We had 12 crystals of four elements and wanted one with a density of 12.380 g/cm³, give or take 0.200 g/cm³. Each candidate took its own PBEsol calculation in Quantum ESPRESSO 7.5, one after the other. What we knew going in was the mean atomic mass of each candidate, shown below.

| candidate | mean atomic mass (u) |
|---|---|
| Al2NiCuPt (P3m1) | 74 |
| ZrTaVSi6 (P2) | 55 |
| BaSrPbF6 (P3m1) | 61 |
| Zr2Ti2CN3 (R-3m) | 42 |
| NbVCN (Pmm2) | 42 |
| SrCaRu2O6 (Imm2) | 43 |
| Hf3Al2W3C4 (P3m1) | 99 |
| Sc2Al2GaN5 (Imm2) | 28 |
| Ga2InSbP2 (P3m1) | 73 |
| TiAl2GaO6 (R3) | 27 |
| RbLaSi2O6 (P4/mmm) | 38 |
| SiGe2SnO8 (P2) | 35 |

Earlier results for crystals of four elements showed that those with a higher mean atomic mass mostly had a higher density. We used that to guide the choice. The first candidate was ZrTaVSi6, and its density came out as 6.330 g/cm³. To bring the value up, the next pick had a higher mean atomic mass. It was Hf3Al2W3C4, whose mean atomic mass was 99 u, and the result was 12.439 g/cm³. So this crystal was the one, and the search ended.